The pressure giving CoNi3Si4 (Pm) a mean nearest-neighbour distance of 2.259 Å (within 0.002 Å) is sought. Each run uses PBE in VASP. Runs are available only at 0, 4, 8 and 12 GPa.

Start at 0 GPa. Result: 2.280 Å.

The result is too high, and pressure usually brings the atoms closer together. That points to 8 GPa, which was run next and gives 2.259 Å. That meets the tolerance. No further runs needed.